Effect of thickness of a film with (100) faces on the minimum direct gap of GeO2 (rutile)

The target is a minimum direct gap of 3.94 eV for GeO2 (rutile), within 0.04 eV. To find the thickness of a film with (100) faces that gives it, runs with HSE06@PBE in GPAW 26.7.0 were made. All calculations use structures relaxed beforehand with PBEsol. Only the following settings are available for the runs: 4.4, 8.9, 13.3 and 17.7 Å.

At 17.7 Å, the first run gives 3.65 eV. A value that is too low, from a first run at an extreme setting, leaves settings on one side only. Next in line was 13.3 Å, which gave 3.75 eV.

Still short of the target after a step in the right direction, the search moves on to 8.9 Å, which gives 3.97 eV. The target of 3.94 eV is met within the tolerance, and no further runs are needed.